# HfS2 (CdI2 type): adjusting the number of layers to set the band gap

To find the number of layers at which HfS2 (CdI2 type) has a band gap of 1.992 eV (within 0.007 eV), I ran HSE06@PBE calculations in GPAW. Before these calculations, the structures had been relaxed with PBE+D3(BJ). Runs are restricted to the following settings: 1, 2, 3 and 4 layers.

Starting at 3 layers, the result is 2.012 eV.

The result lies above the target, so a second point is needed to find the direction. At 2 layers the value is 2.053 eV.

That moved away from the target, so I switched to 4 layers, on the opposite side, which gives 1.994 eV.

With this result inside the tolerance, the search is complete after three runs.

For reference, this is the full list of runs, in the sequence they were carried out:

| layers | band gap (eV) |
|---|---|
| 3 | 2.012 |
| 2 | 2.053 |
| 4 | 1.994 |